Finding the strain along [110] under uniaxial stress that gives Ge (diamond) the transverse strain we want

We run VASP 6.6.1 with PBEsol on Ge (diamond) and change the strain along [110] under uniaxial stress until the transverse strain lands on 0.10 %, within 0.02 %. The runs are limited to -1, -0.5, +0.5 and +1 %, and nothing in between.

Our first try is at -1 %, and it comes out at 0.20 %.

Right now we are too high. Here the physics helps: a crystal that is stretched in one direction usually shrinks across it. That points us to -0.5 %, which gives 0.10 %. This one lands close enough to 0.10 %, inside the tolerance, and the search ends.